Maximum zone-centre phonon frequency without LO shift screening across crystals that contain fluorine

Among 15 crystals that contain fluorine, I searched for a maximum zone-centre phonon frequency without LO shift of 688 cm⁻¹ within 40 cm⁻¹, running PBE in SIESTA for one candidate at a time.

Each candidate already has a calculated mean nearest-neighbour distance from earlier work. These are the values:

```
candidate	mean nearest-neighbour distance (Å)
Cs2NaBiF6 (Fm-3m)	2.495
RbBF4 (P4/mbm)	1.813
Tl2SiF6 (Fm-3m)	2.029
LaH2F (P4/mmm)	2.316
RbSbF6 (R-3)	2.092
KMgF3 (cubic perovskite)	2.202
ScAgF4 (R-3m)	2.170
SrClF (P4/nmm)	2.703
Cs2SiF6 (Fm-3m)	2.069
TiTl2AgF6 (Fm-3m)	2.249
PbClF (P4/nmm)	2.746
BaClF (P4/nmm)	2.845
HfNF (half-Heusler)	2.246
TlO4F (F-43m)	2.135
ScAuF4 (R-3m)	2.179
```

Previous results for crystals that contain fluorine say that a larger mean nearest-neighbour distance mostly means a lower maximum zone-centre phonon frequency without LO shift, at least within this group. The search relies on that.

The calculated maximum zone-centre phonon frequency without LO shift of Cs2NaBiF6, the first candidate, is 452 cm⁻¹.

Too low. Moving to a smaller mean nearest-neighbour distance, I ran TiTl2AgF6 (mean nearest-neighbour distance 2.249 Å) and got 468 cm⁻¹.

That is below target. Next is Tl2SiF6, with a smaller mean nearest-neighbour distance of 2.029 Å. Result: 681 cm⁻¹.

This crystal meets the target within the tolerance. Total: three runs.